Finding the pressure that gives LiGa2Pd (Heusler) the wanted lattice parameter a

Here's a search for the pressure at which LiGa2Pd (Heusler) has a lattice parameter a of 5.8211 Å (tolerance 0.0100 Å). All runs are LDA, done in GPAW 26.7.0. The calculations can only be done at 0, 5, 10 and 15 GPa. Any answer has to come from that set.

Starting at 10 GPa, the result is 5.8744 Å.

As the value is too high and pressure usually shortens the lattice parameters, the search shifts to 15 GPa. That run gave 5.8173 Å.

That's within the tolerance, so the search is done.

Between the calculated settings, interpolation puts exactly 5.8211 Å at around 14.67 GPa.